Screening films that contain oxygen for a target electron affinity

This search covers 10 films that contain oxygen. The target is an electron affinity of 4.965 eV, within 0.200 eV. LDA calculations in GPAW are run for one candidate at a time. The atomic positions and cell shapes were taken from a prior r2SCAN relaxation.

The band gap of each candidate is known from earlier calculations. The values are listed below.

| candidate | crystal structure | film | band gap (eV) |
|---|---|---|---|
| TiO2(001) | Pbcn | 4.9 Å | 2.4 |
| SiGeO4(010) | Cmmm | 6.1 Å | 2.5 |
| Al4GeO8(001) | C2/m | 7.6 Å | 1.9 |
| Sr2ZrTiO6(100) | I4/m | 11.2 Å | 2.9 |
| BaTeO3(001) | P2_1/m | 6.8 Å | 3.7 |
| PbO2(010) | Pbcn | 11.9 Å | 0.2 |
| Li2SO4(100) | P2_1/c | 8.1 Å | 5.9 |
| BaO(001) | rock salt | 11.0 Å | 2.1 |
| ZrSO(100) | P4/nmm | 7.2 Å | 1.8 |
| SiO2(100) | P4_12_12 | 10.1 Å | 2.6 |

Earlier results for films that contain oxygen show that those with a larger band gap mostly have a smaller electron affinity. This trend guides the choice of candidates.

We start with Sr2ZrTiO6(100). The calculation gives 3.617 eV. The value is below the target. The next candidate needs a smaller band gap. Al4GeO8(001) has 1.9 eV and gives 5.023 eV. This matches the target of 4.965 eV within the tolerance. It is the crystal that was sought.